At which pressure does the mean nearest-neighbour distance of Li2MoGeO6 (R-3) reach 1.8999 Å, within 0.0010 Å? Calculations with PBEsol in VASP answer this. Calculations are available only at the following settings: 0, 2, 4, 6 and 8 GPa.

We start at 8 GPa and obtain 1.8793 Å. The value so far is too low. Since pressure usually brings the atoms closer together, the next setting should lie on the side this indicates, so we try 6 GPa. It gives 1.8857 Å.

A straight line through the last two runs reaches the target at about 1.6 GPa. The nearest available setting is 2 GPa, which gives 1.8996 Å. The search therefore ends after three runs, since the result is within the tolerance.